# Finding the share of Hf replaced by Ta that gives HfC (zinc blende) a set lattice parameter a

The task: find the share of Hf replaced by Ta that gives HfC (zinc blende) a lattice parameter a of 4.87 Å, within 0.01 Å. We calculate with PET-MAD-S 1.6 in UPET. We restrict the search to the settings we can compute, which are 0, 25, 50, 75 and 100 %.

The search starts at 25 %, with a result of 4.97 Å. This is above the target. We do not yet know the direction, so a second run at 50 % follows. It yields 4.92 Å. A straight line through the last two runs reaches the target at about 75 %. The nearest available setting is 75 %. It gives 4.87 Å. This meets the target of 4.87 Å. The search ends.

For reference, the table collects all runs in order.

| share replaced (%) | a (Å) |
|---|---|
| 25 | 4.97 |
| 50 | 4.92 |
| 75 | 4.87 |